Among 11 crystals of two elements, I wanted to find one with a band gap of 1.904 eV, allowing 0.090 eV. Rather than calculating all of them, I computed the band gap with r2SCANh in VASP 6.6.1 for one candidate after another. The atomic positions and cell shapes are those obtained by an earlier relaxation with HSE06+D3. The following table shows the mean atomic mass for each candidate, known in advance.

| candidate | mean atomic mass (u) |
|---|---|
| HgCl2 (Pnma) | 90.5 |
| CO2 (rutile) | 14.7 |
| SnS2 (P2_1/c) | 60.9 |
| GeS2 (P2_1/c) | 45.6 |
| HgS (P3_221) | 116.3 |
| AsCl5 (C2/m) | 42.0 |
| GaSe (R3m) | 74.3 |
| GaS (R-3m) | 50.9 |
| SiS2 (CdI2 type) | 30.7 |
| SiS2 (P2_1/c) | 30.7 |
| Sb2Te3 (R-3m) | 125.3 |

In earlier results for crystals of two elements, the mean atomic mass and the band gap have mostly moved in opposite directions, a higher mean atomic mass going with a smaller band gap. I follow this trend in picking the next candidate.

The first candidate is SiS2 (CdI2 type), with a band gap of 2.310 eV. Since the value exceeds the target, the next candidate should have a higher mean atomic mass. I chose AsCl5 (42.0 u) and obtained 2.196 eV. On a linear estimate, the target corresponds to a mean atomic mass of about 70.9 u. Among the candidates not yet tried, GaSe is closest with 74.3 u. Its result is 1.966 eV. With this, I have found the crystal sought. The search took three runs.